# Finding the biaxial strain in the (0001) plane that gives Ga7InSe8 (P3m1) a chosen volume per atom

For Ga7InSe8 (P3m1) I look for the biaxial strain in the (0001) plane at which the volume per atom comes to 24.1 Å³, within 0.1 Å³, using PBE+D3(BJ) calculations in Quantum ESPRESSO. For this question I work with the settings -4.5, -3, -1.5 and 0 % only, because those are the ones at which a run can be done.

My first calculation is at 0 %. It gives 25.1 Å³. Since the value is too high and stretching a crystal usually gives it more volume, I shift to -3 %. The result there is 24.0 Å³. That is within the tolerance, so I stop here. An interpolation between the runs puts the exact value of 24.1 Å³ at about -2.73 %.